# Picking one of the films that contain selenium by its electron affinity

The task is to find which of 9 films that contain selenium reaches an electron affinity of 4.249 eV ±0.030 eV. Candidates are run one by one with PBE+D3 in SIESTA. The band gap of every candidate is already known from previous calculations:

<table>
<tr><th>candidate</th><th>crystal structure</th><th>film</th><th>band gap (eV)</th></tr>
<tr><td>CdHgSeS(11-20)</td><td>R3m</td><td>6.4 Å</td><td>1.317</td></tr>
<tr><td>MgZnSe2(11-20)</td><td>R3m</td><td>8.3 Å</td><td>2.452</td></tr>
<tr><td>Zn3Te2Se(10-10)</td><td>–</td><td>11 Å, Se at the surface</td><td>1.792</td></tr>
<tr><td>Zn5Se3S2(110)</td><td>–</td><td>10 Å, S at the surface</td><td>1.945</td></tr>
<tr><td>MgZn3CdSe5(11-20)</td><td>R3m</td><td>8.2 Å</td><td>2.136</td></tr>
<tr><td>ZnCdTeSe(11-20)</td><td>R3m</td><td>6.4 Å</td><td>1.641</td></tr>
<tr><td>Cd4SeS3(010)</td><td>Cm</td><td>8.5 Å</td><td>1.956</td></tr>
<tr><td>Zn5Se3O2(110)</td><td>–</td><td>10 Å, O at the surface</td><td>0.553</td></tr>
<tr><td>ZnSe(110)</td><td>zinc blende</td><td>4.0 Å</td><td>2.654</td></tr>
</table>

Earlier results for films that contain selenium show that a larger band gap mostly goes with a smaller electron affinity, which guides the choice here.

The first candidate is MgZn3CdSe5(11-20), with an electron affinity of 3.716 eV.

Too low. A smaller band gap should help, so the next candidate is CdHgSeS(11-20), with a band gap of 1.317 eV. It gives 4.270 eV.

This crystal fits, so the search stops.